Which of 13 crystals that contain indium has a Young's modulus of 138.5 GPa, within 9.0 GPa? The Young's modulus is calculated for one candidate at a time with LDA in VASP. Previous calculations supply the following values of volume per atom:

| candidate | volume per atom (Å³) |
|---|---|
| ScInO3 (R3c) | 11.871 |
| GaInCu2O4 (P2/m) | 11.908 |
| Li5InTeN2 (P4/mmm) | 15.647 |
| YSc2InN4 (Pmm2) | 12.054 |
| ScInCu2O4 (C2/m) | 12.797 |
| TiInN2 (P4/mmm) | 10.855 |
| InP (wurtzite) | 24.781 |
| In3AsP2 (I-4m2) | 25.674 |
| ScIn3O6 (R3) | 12.163 |
| AlGaIn2Sb3As (Pmm2) | 29.357 |
| InPS4 (I-4) | 22.633 |
| ScInN2 (R-3m) | 11.594 |
| ScInCu2 (Heusler) | 15.246 |

Earlier results for crystals that contain indium show that those with a larger volume per atom mostly have a lower Young's modulus. This guides the choice among the candidates.

We begin with ScInO3. Its Young's modulus comes out as 195.3 GPa.

To lower the result, we choose Li5InTeN2, whose volume per atom of 15.647 Å³ is larger. The calculation gives 67.9 GPa.

A straight line through the last two results puts the target at a volume per atom of about 13.554 Å³. Of the remaining candidates, ScInCu2O4 comes nearest, with 12.797 Å³, and it gives 110.6 GPa.

The last value is too low. A smaller volume per atom points to GaInCu2O4, at 11.908 Å³, which gives 136.9 GPa.

This result lies within the tolerance, which identifies the crystal being searched for.